## Target minimum direct gap for MoN2 (P6_3/mmc): a search over the strain along [1-100] under uniaxial stress

The aim here is to find the strain along [1-100] under uniaxial stress that gives MoN2 (P6_3/mmc) a minimum direct gap of 1.217 eV within 0.005 eV. All calculations were done with PBEsol in Quantum ESPRESSO. Only 0, +0.8, +1.6 and +2.4 % can be used as settings.

Starting at 0 %, I obtain 1.315 eV. First run: an extreme setting, and the value is too high. There is nothing further out in that direction, so the search moves the other way. +0.8 % gives 1.280 eV. Drawing a straight line through the two most recent results puts the target at roughly +2.24 %. The nearest setting I can use is +2.4 %. It gives 1.215 eV. The value is within the tolerance, so the search was complete after three runs.